### Cu2AgSn (R3m): finding the pressure that gives the wanted volume per atom

We calculate the volume per atom of Cu2AgSn (R3m) with PBEsol in VASP at several values of the pressure, and stop when it reaches 15.22 Å³ within 0.04 Å³. At present the workflow accepts just the settings 0, 2, 4 and 8 GPa.

The first run, at 4 GPa, gives 14.97 Å³. The result so far is too low. Since pressure lowers the volume per atom, the search moves to 2 GPa, which gives 15.20 Å³. This lies within the tolerance, and the search closes after two runs.